## The mean nearest-neighbour distance of Ti3SbO2 (P-3m1) as a function of pressure

For Ti3SbO2 (P-3m1), we seek the pressure at which the mean nearest-neighbour distance equals 2.2218 Å within 0.0020 Å, using PBEsol calculations in VASP. For reference, the available settings are 0, 3, 6, 9 and 12 GPa, and no others.

A first run is made at 0 GPa. The result is 2.2502 Å. It is known that pressure usually brings the atoms closer together. With the current value too high, the next setting to try is 6 GPa, which yields 2.2275 Å. The last step went the right way but not far enough, so the next run is at 12 GPa, further on. It gives 2.2077 Å. From the last two runs, a linear estimate gives roughly 7.7 GPa. The next run is at 9 GPa, the nearest available setting, with a result of 2.2172 Å. The search stops here with no setting found. The target of 2.2218 Å falls between the results for the neighbouring settings 6 GPa and 9 GPa, but both miss the tolerance. The closest result is 2.2172 Å, for 9 GPa. Between them, a straight line reaches the target at about 7.7 GPa.

For reference, the runs above are collected below in the order they were made.

| pressure (GPa) | mean nearest-neighbour distance (Å) |
|---|---|
| 0 | 2.2502 |
| 6 | 2.2275 |
| 12 | 2.2077 |
| 9 | 2.2172 |